## Which of the films with (11-20) faces meets an electron affinity target

One candidate at a time, the electron affinity is calculated with LDA in VASP 6.6.1 until one of 10 films with (11-20) faces gives 4.6 eV within 0.1 eV. Geometries come from an earlier relaxation with PBEsol.

Band gap of each candidate, from earlier calculations:

| candidate | crystal structure | film | band gap (eV) |
|---|---|---|---|
| ScAlN2(11-20) | P3m1 | 5.0 Å | 1.73 |
| GaAgBrN(11-20) | R3m | 10.0 Å | 0.66 |
| LiBiO3(11-20) | R-3c | 10.8 Å | 0.17 |
| AlInP2(11-20) | R3m | 8.0 Å | 1.35 |
| AlSb(11-20) | – | 11 Å, Sb at the surface | 1.07 |
| AlGa2In2P5(11-20) | R3m | 7.9 Å | 1.21 |
| GaBSb2(11-20) | R3m | 8.0 Å | 0.27 |
| AlBN2(11-20) | P3m1 | 7.1 Å | 2.45 |
| AlCuO2(11-20) | P6_3/mmc | 7.1 Å | 1.56 |
| CdHgTeSe(11-20) | P3m1 | 8.9 Å | 0.94 |

Earlier results for films with (11-20) faces show that a larger band gap mostly goes with a smaller electron affinity. This guides the choice of the next candidate.

Run 1: LiBiO3(11-20). Result 7.5 eV. The result is too high. The next candidate is AlCuO2(11-20), with a larger band gap of 1.56 eV. It gives 3.5 eV. The last two results, joined by a straight line, place the target near a band gap of 1.18 eV. Of the remaining candidates, AlGa2In2P5(11-20) (1.21 eV) is closest. Result 4.4 eV. Straight-line estimate: band gap 1.13 eV. Next: AlSb(11-20), at 1.07 eV. Result 4.1 eV. Against the rule of thumb, AlSb(11-20) lands further from the target. The band gap alone does not decide the result. Being below the target, this result points to a crystal with a smaller band gap. CdHgTeSe(11-20), whose band gap is 0.94 eV, gives 4.7 eV. This crystal meets the target within tolerance, found after five runs. End of search.